The aim is the biaxial strain in the (010) plane giving CoNi2PtSi4 (Pm) a density of 7.833 g/cm³, within 0.006 g/cm³, found by PET-OMat-S calculations in UPET 0.3.1. Values exist only at -2, -1, 0, +1 and +2 %, with no intermediate settings.

A first calculation at +2 % yields 7.748 g/cm³. With the current value too low, the search moves to +1 %, because stretching a crystal usually lowers its density. This setting gives 7.773 g/cm³. By a straight line through the two latest runs, the target lies at about -1.4 %, so -1 % is next, giving 7.835 g/cm³. The target of 7.833 g/cm³ is thus met within the tolerance.